A search through palladium-doped crystals for a specific change in volume per atom

To find which of 14 palladium-doped crystals has a change in volume per atom of −0.54 % within 0.08 %, I calculated the change in volume per atom for one candidate at a time with EAM in LAMMPS. Earlier calculations give the following distances to the site's neighbours for the candidates:

\begin{tabular}{lrrr}
\hline
candidate & crystal structure & defect & mean distance to neighbours (Å) \\
\hline
CuPt7 & Fm-3m & Pd-doped, cell of 32 atoms & 2.7401 \\
Ni3Pt & Cu3Au type & Pd-doped, cell of 32 atoms & 2.5894 \\
FeNiPt2 & P4/mmm & Pd-doped, cell of 32 atoms & 2.6776 \\
Au3Pt5 & I4/mmm & Pd-doped, cell of 32 atoms & 2.7966 \\
Al5Ag & C2/m & Pd-doped, cell of 36 atoms & 2.8453 \\
Zr3Ag & P4/mmm & Pd-doped, −1\% biaxial strain in the (001) plane, cell of 32 atoms & 3.1146 \\
CoCu & NiAs type & Pd-doped, cell of 36 atoms & 2.5561 \\
Al6CuAg & Pmmm & Pd-doped, cell of 32 atoms & 2.8270 \\
TaCo2 & cubic Laves & Pd-doped, cell of 24 atoms & 2.4667 \\
Al3Ag & Cmmm & Pd-doped, cell of 32 atoms & 2.8430 \\
Au & fcc & Pd-doped, cell of 27 atoms & 2.8697 \\
FeNi & R-3m & Pd-doped, cell of 32 atoms & 2.5627 \\
PtMo3 & Pm-3n & Pd-doped, cell of 32 atoms & 2.8251 \\
Al2Pt & antifluorite & Pd-doped, cell of 24 atoms & 2.5702 \\
\hline
\end{tabular}

Looking at earlier results for palladium-doped crystals, the ones with a larger distance to the site's neighbours mostly show a smaller change in volume per atom, so the distance to the site's neighbours serves as a guide in the choice.

First up is Pd-doped Al2Pt, with a change in volume per atom of 0.65 %. That is too high, so the next candidate should have a larger distance to the site's neighbours: Pd-doped PtMo3, with 2.8251 Å. It gives 0.11 %. The result is above the target, so I moved to a crystal with a larger distance to the site's neighbours, namely Pd-doped Au (2.8697 Å). That gives −0.51 %. So this crystal is the one, found after three runs.